Finding a crystal with a given formation energy among crystals that contain niobium

Of 11 crystals that contain niobium, one was sought with a formation energy of -0.55 eV/atom, within 0.04 eV/atom. The formation energy was calculated candidate by candidate, using PBE in Quantum ESPRESSO 7.5. The table below records the mean nearest-neighbour distance of the candidates, taken from earlier calculations.

<table>
<tr><th>candidate</th><th>structure</th><th>mean nearest-neighbour distance (Å)</th></tr>
<tr><td>Nb3N5</td><td>Cmcm</td><td>1.9930</td></tr>
<tr><td>Nb3Si</td><td>Pm-3n</td><td>2.6303</td></tr>
<tr><td>NbCo6Mo</td><td>P-6m2</td><td>2.4892</td></tr>
<tr><td>TaNb2N3</td><td>P-3m1</td><td>2.2009</td></tr>
<tr><td>Cs3NbAl2C3</td><td>P-62m</td><td>2.5527</td></tr>
<tr><td>TaNbC2</td><td>R-3m</td><td>2.2338</td></tr>
<tr><td>NbB2</td><td>P6/mmm</td><td>2.0109</td></tr>
<tr><td>K2TaNbO6</td><td>Fm-3m</td><td>2.1794</td></tr>
<tr><td>Nb2WMo</td><td>Cmm2</td><td>2.7479</td></tr>
<tr><td>NbMnSi</td><td>P-62m</td><td>2.4606</td></tr>
<tr><td>TaNb2CN2</td><td>Immm</td><td>2.1943</td></tr>
</table>

For crystals that contain niobium, earlier results showed mean nearest-neighbour distance and formation energy rising together: where the mean nearest-neighbour distance was larger, the formation energy was mostly higher as well. The candidates were chosen accordingly.

A first calculation on NbCo6Mo gave a formation energy of -0.09 eV/atom. Result too high. Moved to a smaller mean nearest-neighbour distance with TaNbC2 (2.2338 Å): -0.64 eV/atom. The last result was below the target. Next was NbMnSi, chosen for its larger mean nearest-neighbour distance of 2.4606 Å, and it gave -0.57 eV/atom. Its result lay within the tolerance, so this was the crystal looked for. The search ended after three runs.